Hunting through crystals that contain indium for a target volume per atom

The task: find among 10 crystals that contain indium one whose volume per atom is 11.65 Å³, within 0.70 Å³. I worked through the candidates one at a time with MACE-MPA-0 in MACE. Each candidate's mean atomic mass was available before the search:

<table>
<tr><th>candidate</th><th>mean atomic mass (u)</th></tr>
<tr><td>InPb2 (I4/mmm)</td><td>176.41</td></tr>
<tr><td>Zr2InCuAu (Cmmm)</td><td>111.56</td></tr>
<tr><td>Sc3InFe2S8 (R-3m)</td><td>44.13</td></tr>
<tr><td>Sc3InN4 (P4/mmm)</td><td>38.21</td></tr>
<tr><td>Y2AlInO6 (R3)</td><td>41.56</td></tr>
<tr><td>In4Ni3Sn (P4mm)</td><td>94.26</td></tr>
<tr><td>Ga2In4As3P3 (P1)</td><td>76.37</td></tr>
<tr><td>Sc2AlInO6 (P-6m2)</td><td>32.77</td></tr>
<tr><td>LaIn2 (Imma)</td><td>122.85</td></tr>
<tr><td>Ga3InBi4 (Cm)</td><td>144.99</td></tr>
</table>

To pick the next candidate, I leaned on a pattern seen in earlier results for crystals that contain indium: where the mean atomic mass is higher, the volume per atom is mostly larger as well.

1. I started with Ga3InBi4, which gives 34.15 Å³.
2. The value is too high, so the next candidate has a lower mean atomic mass: Sc2AlInO6, at 32.77 u, giving 12.06 Å³.

That value is what I was looking for, so the search ends with this crystal.